# Finding the biaxial strain in the (0001) plane that gives NbWSe2S2 (P3m1) a chosen mean nearest-neighbour distance

We look for the biaxial strain in the (0001) plane that brings the mean nearest-neighbour distance of NbWSe2S2 (P3m1) to 2.490 Å, with a tolerance of 0.001 Å, using PBE+D3(BJ) calculations in VASP. The runs are restricted to 0, +0.8, +1.6 and +2.4 %, and no other settings can be used.

Starting at 0 %, we obtain 2.478 Å. The value so far is too low. Since stretching a crystal usually moves its atoms apart, the next setting should be +1.6 %, which gives 2.490 Å. This is within the tolerance, so the search stops here.